The task is to find, among 14 crystals with the rock-salt structure, a crystal with a volume per atom of 32.72 Å³, to within 0.80 Å³. Each candidate is calculated separately with SevenNet-0 in SevenNet.

Each candidate comes with a known mean atomic mass, as listed here.

```
candidate  mean atomic mass (u)
ZrGe                      81.93
NiH                       29.85
InSb                     118.29
TmN                       91.47
NaCl                      29.22
GaSi                      48.90
GdAs                     116.09
NdO                       80.12
CeSb                     130.94
YO                        52.45
YSi                       58.50
NaF                       20.99
GeTe                     100.11
MnN                       34.47
```

In earlier results for crystals with the rock-salt structure, crystals with a higher mean atomic mass mostly show a larger volume per atom. The choice of candidate follows this trend.

We begin with NaCl. Its volume per atom comes out as 23.00 Å³. The result falls short of the target. So we look for a higher mean atomic mass and take NdO, with 80.12 u. Its result is 16.11 Å³. The rule of thumb fails for NdO. Its result lies further from the target, so the mean atomic mass does not tell the whole story. We go on. We are below the target, so the next crystal should have a higher mean atomic mass. CeSb fits, with 130.94 u, and gives 32.36 Å³. This is within the tolerance of the target, so this crystal is the one we were looking for.